### Crystals that contain vanadium: selecting by maximum zone-centre phonon frequency without LO shift

Target: a maximum zone-centre phonon frequency without LO shift of 262.44 cm⁻¹, within 30.00 cm⁻¹. Candidates: 10 crystals that contain vanadium. Method: AM05 in SIESTA, one calculation at a time.

Candidates and their known mean atomic mass:

| candidate | structure | mean atomic mass (u) |
|---|---|---|
| VCoSi | half-Heusler | 46 |
| MgV2O6 | C2/m | 25 |
| VN | WC type | 32 |
| V2C | CdI2 type | 38 |
| TaV2 | cubic Laves | 94 |
| VSnS4 | Cmmm | 50 |
| V2Ni | antifluorite | 54 |
| VMoH | Cm | 49 |
| VSi | Cmmm | 40 |
| VW3 | Cmmm | 151 |

The choice rests on earlier results for crystals that contain vanadium. In these, the maximum zone-centre phonon frequency without LO shift mostly falls as the mean atomic mass rises.

First candidate: VSnS4, giving 358.14 cm⁻¹. The result is above the target. So the next pick is TaV2, with a higher mean atomic mass of 94 u. It gives 375.63 cm⁻¹. The result for TaV2 moved away from the target. This goes against the rule of thumb. So the mean atomic mass is not all that counts. The search goes on. Since the result is too high, the next candidate has a higher mean atomic mass. This is VW3, with 151 u. Its result: 278.41 cm⁻¹. The result is within the tolerance. The search ends with this crystal.